### The density of CdGeP2 (I-42d) as a function of biaxial strain in the (110) plane

At which biaxial strain in the (110) plane does the density of CdGeP2 (I-42d) come to 4.736 g/cm³, within 0.009 g/cm³? We answer this with calculations using r2SCAN in the unnamed plane-wave code. Calculations were possible only at -3, -2, -1 and 0 %.

At 0 %, the first calculation gives 4.565 g/cm³.
The value so far is too low. Since stretching a crystal usually lowers its density, the next setting should lie on the side that corrects this, so we try −2 %, which gives 4.684 g/cm³.
From the last two runs, a linear estimate gives about −2.9 %. We take the nearest available setting, −3 %, and obtain 4.741 g/cm³.
With this result inside the tolerance, we can stop the search.